# Search for the biaxial strain in the plane normal to [001] that gives SiO2 (rutile) a target pressure

The question is at which biaxial strain in the plane normal to [001] the pressure of SiO2 (rutile) reaches 7.25 GPa, within 0.50 GPa. Calculations with PBE in the unnamed code answer it. The set of accessible settings is limited to -3, -2.4, -1.8, -1.2 and -0.6 %.

Run 1: -1.8 %. Result: 6.25 GPa. The current value is too low. It is known that stretching a crystal lowers the pressure in it. The next setting is chosen on that basis. The run uses -2.4 %. It gives 8.66 GPa. The search ends without a match. The target, 7.25 GPa, falls between the results for -2.4 % and -1.8 %. These two settings are adjacent. Neither lies within the tolerance. The best result is 6.25 GPa, obtained with -1.8 %. Interpolating linearly gives about -2.05 %.